## Identifying, among crystals of space group Pmm2, a crystal with the required mean nearest-neighbour distance

Among 12 crystals of space group Pmm2, we seek one whose mean nearest-neighbour distance is 2.5865 Å within 0.0200 Å, calculating candidates one by one with PBEsol in VASP. The following table lists the known mean atomic mass of all candidates.

```
candidate    mean atomic mass (u)
LuYZr2Hf4                   145.0
CuAu2Sn                     144.0
Sc2ZrAs2SeS                  63.1
TaWN2                        98.2
Cu2AgSn                      88.4
AlGaSbP                      62.4
InNi6CuAu4                  109.9
Ni8SiGe3                     59.6
Si5Ge2Pb5                   110.1
HfTa3Si4                    104.2
Sr2NbBiO6                    57.3
InNiCuSn                     88.9
```

The choice is guided by earlier results for crystals of space group Pmm2, in which the mean nearest-neighbour distance is mostly larger where the mean atomic mass is higher.

1. The calculation for TaWN2, the first candidate, yields 2.1950 Å.
2. Being too low, the result points towards a higher mean atomic mass. The choice falls on LuYZr2Hf4 (145.0 u), which gives 3.1246 Å.
3. Joining the last two results by a straight line suggests a mean atomic mass near 117.9 u. Among those left, Si5Ge2Pb5 (110.1 u) is the nearest and gives 2.5758 Å.

The target of 2.5865 Å is reached by Si5Ge2Pb5, at 2.5758 Å, after three runs in all.